The aim here is to find the pressure that gives KHf2BiO6 (Pmm2) a minimum direct gap of 4.204 eV within 0.020 eV. All calculations were done with r2SCAN in VASP 6.6.1. The crystal structures had been relaxed with PBEsol before these calculations. Only 0, 2.5, 5, 7.5 and 10 GPa can be used as settings.

The first run, at 0 GPa, gives 3.896 eV. The value from the first run, taken at an end of the range, was too low. The settings left to try all lie on the same side of it. Of these, 5 GPa is next, with a result of 4.101 eV. A straight line through the last two runs reaches the target at about 7.5 GPa. The nearest available setting is 7.5 GPa, which gives 4.198 eV. That is close enough to the target of 4.204 eV, and no further runs were needed.